**A screen of crystals of space group P-3m1 for a chosen heat capacity at 300 K**

Among 11 crystals of space group P-3m1, we looked for one with a heat capacity at 300 K of 24.4 J/(K·mol of atoms), within 0.3 J/(K·mol of atoms). The heat capacity at 300 K was calculated with PBEsol in Quantum ESPRESSO, candidate by candidate. Earlier calculations gave the mean nearest-neighbour distance of each candidate. The table lists them.

```
candidate  mean nearest-neighbour distance (Å)
Rb2PdC2                                   2.15
La2O3                                     2.42
Al3Rh2Ru                                  2.57
CsRb2I3                                   3.78
CsAu3Se2                                  2.66
Cs3BrCl2                                  3.53
Sc2AlN3                                   2.15
VMoC2                                     2.12
Y3Zn2Tl                                   3.02
Be2AlRh3                                  2.42
SrCd2As2                                  2.80
```

The choice followed earlier results for crystals of space group P-3m1. In these, the heat capacity at 300 K was mostly higher where the mean nearest-neighbour distance was larger.

The first candidate was Al3Rh2Ru. Its heat capacity at 300 K came out as 22.4 J/(K·mol of atoms). Below the target. A crystal with a larger mean nearest-neighbour distance was needed. We took Y3Zn2Tl (3.02 Å), which gave 25.3 J/(K·mol of atoms). The linear estimate gave a mean nearest-neighbour distance of about 2.88 Å. SrCd2As2, at 2.80 Å, was the nearest candidate left. Its result was 24.6 J/(K·mol of atoms). This was the crystal we were looking for. The search stopped.